## Selection among crystals with the spinel structure by minimum direct gap

This search looks for a crystal with a minimum direct gap of 4.549 eV, within 0.100 eV, among 11 crystals with the spinel structure. Each candidate is calculated separately with LDA as implemented in CP2K. The crystal structures had been relaxed beforehand with PBEsol.

The following table lists the mean atomic mass, already known, for each candidate.

| candidate | mean atomic mass (u) |
|---|---|
| In2CdS4 | 67 |
| MgIn2S4 | 55 |
| CdAl2O4 | 33 |
| MgSc2S4 | 35 |
| Sc2CdO4 | 38 |
| Mg2TiO4 | 23 |
| ZnIn2O4 | 51 |
| ZnAl2O4 | 26 |
| In2CdO4 | 58 |
| Mg2SiO4 | 20 |
| ZnGa2O4 | 38 |

Earlier results for crystals with the spinel structure show that those with a higher mean atomic mass mostly have a smaller minimum direct gap. This guides the choice of candidates.

For the first candidate, In2CdO4, the minimum direct gap comes out as 0.909 eV. As the result lies below the target, Mg2SiO4 is chosen next for its lower mean atomic mass of 20 u. It yields 4.951 eV. From the last two results, a linear estimate locates the target at a mean atomic mass of about 24 u. Mg2TiO4, at 23 u, is the closest candidate left and gives 4.490 eV. This meets the target within the tolerance, and the crystal sought is thus identified.